Goal: among 11 sheets that contain tin, one with an effective hole mass of 0.151 mₑ, within 0.020 mₑ. Candidates run one by one with PBEsol in VASP.

The table gives the minimum direct gap of each candidate, taken from earlier calculations.

```
candidate    minimum direct gap (eV)
GeSnPCl                         1.28
GaSnSbS4                        0.81
GeSnBi4S8                       0.87
Pt3SnSe8                        1.23
MgSn3O4                         2.71
Hf2SnS6                         1.53
ZrHfSn2Se8                      0.91
Ge5SnTe3Se3                     0.72
SnSe2                           1.10
Ge5SnSe3S3                      1.09
YSnSbS4                         0.98
```

The choice is guided by earlier results for sheets that contain tin: where the minimum direct gap is larger, the effective hole mass is mostly larger. First candidate: MgSn3O4, effective hole mass 8.552 mₑ. To bring the result down, GaSnSbS4 was tried, having a smaller minimum direct gap of 0.81 eV. It gives 0.292 mₑ. By a straight line through the last two points, the target lies near 0.78 eV in minimum direct gap. Ge5SnTe3Se3 (0.72 eV) is nearest and gives 0.151 mₑ. It is within tolerance, so this is the crystal sought.